At which pressure does the band gap of InAlN2 (P3m1) come to 1.13 eV, within 0.01 eV? Calculations with PBEsol in VASP 6.6.1 answer this. Runs are available only at the following settings: 0, 5, 10, 15 and 20 GPa.

At 0 GPa, the starting point, the result is 0.93 eV. The search started at one end of the range of settings. That first value was too low, so the search has to head the other way. Trying 10 GPa gives 1.07 eV. The last two runs, joined by a straight line, give an estimate of about 14.3 GPa. The next run therefore goes to 15 GPa, the nearest available setting, giving 1.13 eV. That is within the tolerance, so the search ends here.